**Ga3In2N5 (R3m): setting volume per atom by biaxial strain in the (0001) plane**

This search looks for the biaxial strain in the (0001) plane at which the volume per atom of Ga3In2N5 (R3m) comes to 12.989 Å³, to within 0.030 Å³. PBEsol calculations, run in VASP. The available settings are -3.6, -2.4, -1.2 and 0 %, and no others can be run.

Run 1: -2.4 %, result 12.524 Å³.

Current result: too low. Because stretching a crystal usually gives it more volume, -1.2 % is the setting to try next. The run gives 12.753 Å³.

Drawing a line through the last two results gives about 0.0 %. At 0 % the result is 12.982 Å³.

The target is met within tolerance after three runs. No further runs.